We searched for the biaxial strain in the (0001) plane at which ZnSiN2 (P3m1) had a density of 4.974 g/cm³, allowing a deviation of 0.010 g/cm³. All runs used LDA in SIESTA. We could only run calculations at 0, +1.2, +2.4 and +3.6 %, so we limited the search to these settings.

We started at +3.6 % and got 4.705 g/cm³.
At this point the value was too low. We knew that stretching a crystal usually lowers its density, so we chose +1.2 % as the next setting, on the side that this pointed to. It gave 4.877 g/cm³.
From the last two points, a straight line gave about -0.2 % for the target. The nearest available setting was 0 %. It gave 4.967 g/cm³.
This was within the tolerance, so the search stopped here.